## Finding the share of Ti replaced by Sn at which TiO2 (P6_222) reaches a given density

The task is to find the share of Ti replaced by Sn for which the density of TiO2 (P6_222) equals 2.2 g/cm³, allowing 0.1 g/cm³. Runs are done with PBEsol in VASP 6.6.1. Possible settings for the runs: 0, 33.3, 66.7 and 100 % only.

The first calculation, at 66.7 %, comes out at 3.2 g/cm³. Too high so far, and one run does not show which way to move. Second run at 33.3 %: 2.7 g/cm³. Still short of the target after the last step, so further in the same direction, to 0 %. Result: 2.2 g/cm³. Inside the tolerance, so search finished. Total: three runs.